The lattice parameter a of HfPbSO2 (P4/mmm) depends on the pressure. Target: 4.062 Å, tolerance 0.004 Å. Each run is an optB86b-vdW calculation in VASP. We can run at 0, 3, 6 and 12 GPa and at no other setting.

The first run is at 12 GPa. It gives 4.026 Å. Current result: too low. From physics, pressure usually shortens the lattice parameters. So the search moves to 3 GPa. Result: 4.086 Å.

By a straight line through the last two results, the target lies at about 6.6 GPa. Closest setting: 6 GPa. It gives 4.065 Å. The result is close enough to 4.062 Å. The search ends here, after three runs.

The runs above are summarized in the table below, oldest first.

| pressure (GPa) | a (Å) |
|---|---|
| 12 | 4.026 |
| 3 | 4.086 |
| 6 | 4.065 |